Calculations with PBE0 in the unnamed code are used to find the strain along [110] under uniaxial stress that brings the uniaxial stress of CdSe (zinc blende) to -0.73 GPa within 0.10 GPa. Only the following settings can be evaluated: -3, -1.5, +1.5 and +3 %.

The search begins at +1.5 %, which gives 0.70 GPa. The value so far is too high. Since more stretching needs more tensile stress, the next run uses -1.5 %, which gives -0.72 GPa. This meets the tolerance, and the search is complete after two runs.